Using SCAN in GPAW, the mean nearest-neighbour distance is calculated for candidates from 12 crystals of three elements in turn until one lies within 0.040 Å of 2.251 Å. The mean atomic mass is already known for every candidate and is listed below.

\begin{tabular}{lrr}
\hline
candidate & structure & mean atomic mass (u) \\
\hline
CsRbI2 & P4/mmm & 118 \\
SrTiO3 & P4mm & 37 \\
GaAl3N4 & Pm-3m & 26 \\
CsGeBr3 & cubic perovskite & 89 \\
SrMg2As2 & P-3m1 & 57 \\
LiTlGe & half-Heusler & 95 \\
SrAl2Si2 & P-3m1 & 40 \\
Ga2SbAs & P3m1 & 84 \\
Mg3TeSe2 & I-4m2 & 60 \\
BaScO3 & cubic perovskite & 46 \\
Al2CuPt & P3m1 & 78 \\
In2SiF6 & Fm-3m & 41 \\
\hline
\end{tabular}

In earlier results for crystals of three elements, the mean atomic mass and the mean nearest-neighbour distance mostly rise together: a higher mean atomic mass comes with a larger mean nearest-neighbour distance. This is used to select candidates.

SrTiO3 is calculated first and gives 2.104 Å.

To bring the value up, BaScO3 is calculated next, with a higher mean atomic mass of 46 u. It yields 2.261 Å.

This crystal meets the target, which ends the search.